For ZnSiN2 (R3m), the question is which share of Zn replaced by Mg brings the density to 4.84 g/cm³, within 0.09 g/cm³. Runs with PET-OMat-S+D3(BJ) in UPET settle it. Calculations are available only at the following settings: 0, 33.3, 66.7 and 100 %.

The first run, at 100 %, gives 3.10 g/cm³. A value that is too low at the very edge of the range leaves only one side to search. Of the settings on that side, 66.7 % comes next. It gives 3.66 g/cm³.

The step was in the right direction but too short. A run further on, at 33.3 %, gives 4.24 g/cm³. The direction was right but the distance too small. The next run, at 0 %, gives 4.81 g/cm³. The target of 4.84 g/cm³ is thus met within the tolerance, and the search ends.